A sequence of runs with PET-OMat-S in UPET is carried out to identify the biaxial strain in the (001) plane at which the volume per atom of Li4VInO6 (Cm) equals 12.150 Å³ within 0.010 Å³. The settings considered here are restricted to -1, -0.5, 0, +0.5 and +1 %.

The first run, at 0 %, yields 12.083 Å³. It is known that stretching a crystal usually gives it more volume. With the current value too low, the calculation was therefore repeated at +1 %, which yielded 12.206 Å³.

A straight line through the last two runs reaches the target at about +0.54 %. The nearest available setting, +0.5 %, gives 12.149 Å³. This lies within the tolerance, and the search was concluded after three runs.

All runs described above are listed in the table below in the order in which they were performed.

| strain (%) | volume per atom (Å³) |
|---|---|
| 0 | 12.083 |
| 1 | 12.206 |
| 0.5 | 12.149 |